Calculations with PBEsol, performed in GPAW 26.7.0, are used to find the pressure that brings the Fermi velocity of VAlGe2 (R3m) to 2.38 ×10⁵ m/s within 0.02 ×10⁵ m/s. The set of settings for which runs are possible is limited to 0, 5, 10 and 20 GPa.

A first run at 0 GPa gives 2.27 ×10⁵ m/s. A value that was too low was obtained at the extreme setting used first, so that only one side of the range was left to be searched. The calculation with 5 GPa gave 2.35 ×10⁵ m/s.

The target has not yet been reached in the direction taken, and the search is continued at 20 GPa, where 3.03 ×10⁵ m/s is obtained. A setting between 5 GPa and 20 GPa is required, since the target lies between their results. At 10 GPa, 2.43 ×10⁵ m/s is obtained. The target of 2.38 ×10⁵ m/s lies between the results for 5 GPa and 10 GPa, which are neighbouring settings, but neither result is within the tolerance. The closest is 5 GPa, with 2.35 ×10⁵ m/s. Linear interpolation between the two results reaches the target at about 6.9 GPa.